The density of ZnSe (zinc blende) is to reach 5.31 g/cm³, within 0.01 g/cm³, by choice of the biaxial strain in the (111) plane. Runs use AM05 in VASP 6.6.1. No settings other than -1, 0, +1 and +2 % are available for runs.

Starting at -1 % gives 5.38 g/cm³. So far the result is too high, and because stretching a crystal usually lowers its density, the search moves to 0 %: 5.31 g/cm³. The target is met at 0 % with 5.31 g/cm³, after two runs.